## Search over biaxial strain in the (001) plane for a target density in Fe3Co2Ni7 (Pmmm)

Goal: find the biaxial strain in the (001) plane at which the density of Fe3Co2Ni7 (Pmmm) reaches 8.774 g/cm³, within 0.010 g/cm³. We run PBE calculations in VASP 6.6.1. We can run the calculations only at -3, -2, -1 and 0 %.

At −2 % the calculation returns 8.859 g/cm³. The value so far is too high. Since stretching a crystal usually lowers its density, the next run moves to −1 %, which gives 8.779 g/cm³. The value is close enough to 8.774 g/cm³, so the search closes after two runs.